Which of the crystals that contain selenium has the wanted band gap

We seek, among 14 crystals that contain selenium, a crystal with a band gap of 1.490 eV. A deviation of 0.090 eV is accepted. Each candidate is calculated separately with HSE06@PBE, using GPAW 26.7.0. Each structure had first been relaxed with a different method, r2SCAN. We already know the mean atomic mass of all candidates. It is listed below.

```
candidate           mean atomic mass (u)
Na3Y3Se5S (Cm)                     63.55
Cs2Pd2PtSe4 (Fmmm)                109.96
AlGaSe3 (C2/m)                     66.72
Zn3Se2S (Cmc2_1)                   64.36
Cd2PbTe2Se (Cm)                   127.70
Mg6Te5Se (Cmmm)                    71.90
KHgSe (C2/m)                      106.22
Pb2SeS (Cm)                       131.36
Pb2SeS (P4/mmm)                   131.36
Mg2Zn2SeS3 (P3m1)                  44.32
Na3SbSe4 (I-43m)                   63.33
Zn2CdSeS2 (I-4m2)                  64.38
Cd4TeSe3 (P-43m)                  101.77
SrSeS (Cmme)                       66.22
```

Earlier results for crystals that contain selenium show a pattern. Those with a higher mean atomic mass mostly have a smaller band gap. This guides the choice of candidates. The search starts with AlGaSe3, which gives 1.081 eV. The value is too low. A lower mean atomic mass is called for, so Na3SbSe4 comes next (63.33 u). The result is 1.997 eV. The result lies above the target. We therefore turn to a crystal with a higher mean atomic mass: SrSeS, at 66.22 u. Its value is 1.853 eV. This search closes without a result after three runs. Its guiding rule and the values found so far point to a mean atomic mass above 66.22 u and below 66.72 u. No candidate left untried lies in that window. The best approach was 1.853 eV, for SrSeS.